Among 11 crystals that contain sulfur, we look for one whose minimum direct gap comes to 1.60 eV, with a tolerance of 0.06 eV. We compute the minimum direct gap candidate by candidate, using LDA in Quantum ESPRESSO 7.5. We first relax all structures with r2SCAN and then carry out the calculations on them. The table below lists the known mean atomic mass of each candidate.

| candidate | structure | mean atomic mass (u) |
|---|---|---|
| LaCrS3 | R-3c | 57 |
| Zn2Pb2Se3S | Pm | 102 |
| Zn2HgSe2S | Imm2 | 87 |
| Tl3AsS3 | R3m | 112 |
| LiInS2 | I-42d | 46 |
| Ga2S3 | Cc | 47 |
| Si2Sn2SO7 | Cm | 36 |
| KS | P-62m | 36 |
| Zn2BeS3 | P3m1 | 39 |
| Al4CdAs4S | R3m | 55 |
| Cd5SeS4 | Imm2 | 77 |

For crystals that contain sulfur, earlier results link a higher mean atomic mass to a smaller minimum direct gap in most cases, and this guides the choice. For the first candidate, Al4CdAs4S, we obtain 1.32 eV. Because the result is too low, we move to a lower mean atomic mass and choose LiInS2 (46 u). Its result is 2.00 eV. Drawing a straight line through the last two points, we find the target at a mean atomic mass of roughly 51 u. We choose Ga2S3, whose mean atomic mass of 47 u lies closest, and obtain 1.61 eV. The result falls within the tolerance, so this is the crystal the search is after.